# Mean nearest-neighbour distance of ThO2 (fluorite) as a function of shear strain between [001] and [110]

We want to know the shear strain between [001] and [110] at which ThO2 (fluorite) has a mean nearest-neighbour distance of 2.3931 Å, to within 0.0020 Å. The runs below were done with r2SCAN in the unnamed plane-wave code. Keep in mind that runs exist for 0, +1.8, +3.6 and +5.4 % only.

The first run, at 0 %, gives 2.4256 Å. With the first run at the edge of the range and its value too high, there is just one direction left. We continue with +3.6 % and obtain 2.3924 Å. This is within the tolerance, so the search stops here.